## Finding the strain along [100] under uniaxial stress that gives ZnBe3O4 (Amm2) a chosen minimum direct gap

Let me now determine at which strain along [100] under uniaxial stress the minimum direct gap of ZnBe3O4 (Amm2) equals 5.465 eV to within 0.005 eV. I calculate it with HSE06@PBE, running GPAW 26.7.0. Before these calculations, the structures had been relaxed with another method, namely PBE. My calculations are limited to the following settings: -2.25, -1.5, -0.75 and 0 %.

My first calculation is at -2.25 %. It gives 5.368 eV. My first run used a setting at one end of the range, and the value came out too low. That leaves settings on one side only, so I try -1.5 % next, which gives 5.403 eV. Drawing a straight line through the last two results, I expect the target near -0.17 %. I take the closest available setting, 0 %, and get 5.463 eV. This is near enough to 5.465 eV, and the search is finished.